The search covers 11 crystals of space group I-4 and seeks a band gap of 2.9 eV, within 0.1 eV, using PBEsol in VASP for one candidate after another.

Earlier calculations provide the volume per atom of every candidate. The table shows these values.

| candidate | volume per atom (Å³) |
|---|---|
| Ga2HgTe4 | 31.327 |
| BaCaTiSnO6 | 12.584 |
| Zn2AlPN4 | 10.350 |
| LiLaMo2O8 | 13.100 |
| YTaGe2O8 | 10.515 |
| SiGePb2O8 | 11.002 |
| Mg2GeSnP4 | 23.350 |
| ZrHfTi2O8 | 10.529 |
| CaIn2Te4 | 34.711 |
| BaCdWMoO8 | 14.286 |
| SrCaSnPbO6 | 13.621 |

Earlier results for crystals of space group I-4 show that those with a larger volume per atom mostly have a smaller band gap. This guides the choice of candidates. The search starts with ZrHfTi2O8, whose band gap comes out at 3.2 eV. Since the value lies above the target, the search picks BaCaTiSnO6, whose volume per atom of 12.584 Å³ is larger. It gives 2.9 eV. This crystal is the one the search looks for, so the search stops here.